The question addressed is at which strain along [0001] under uniaxial stress the volume per atom of ScAl2In3N6 (P3m1) reaches 13.856 Å³, within 0.010 Å³. This is answered by PBEsol calculations in VASP. Runs are possible at 0, +1.5, +3 and +4.5 % and at no other settings.

A first run was made at 0 %, giving 13.574 Å³. The value obtained so far is too low. Since stretching a crystal usually gives it more volume, the next run is made with +3 %, which gives 13.756 Å³.

According to a straight line through the last two points, the target lies at about +4.6 %. A run at the nearest setting, +4.5 %, yielded 13.858 Å³. The result lies within the tolerance of the target, and no further runs are made. In total, three runs were required.